From a set of 8 crystals of space group P3m1, a crystal with an elastic constant C13 of 67 GPa is sought, with a tolerance of 5 GPa. The elastic constant C13 is computed for one candidate at a time using SevenNet-l3i5 in SevenNet.

The following table gives the volume per atom of each candidate, taken from previous calculations.

```
candidate    volume per atom (Å³)
MgSnN2                      14.50
Y2Sc3GaN6                   12.32
Zr4Ta3VC4N4                 12.03
SrZnAlSi2                   22.79
Cd6TeS5                     27.68
TiAl2Mo3C2                  13.62
MgZn2Se3                    24.78
HfTi4CrN6                    9.81
```

Previous calculations on crystals of space group P3m1 show a tendency for the elastic constant C13 to be lower when the volume per atom is larger. This tendency informs the choice of the next candidate.

The first calculation is carried out for TiAl2Mo3C2 and yields an elastic constant C13 of 124 GPa.

As the result is too high, a candidate with a larger volume per atom is taken next. For SrZnAlSi2 (22.79 Å³), the calculation gives 34 GPa.

As the result is too low, a candidate with a smaller volume per atom is taken next. For MgSnN2 (14.50 Å³), the calculation gives 58 GPa.

No candidate remains to be evaluated within the expected interval. The results obtained and the selection rule place the volume per atom of the wanted crystal between 13.62 Å³ and 14.50 Å³, and no untried candidate lies there. The nearest value found was 58 GPa, for MgSnN2.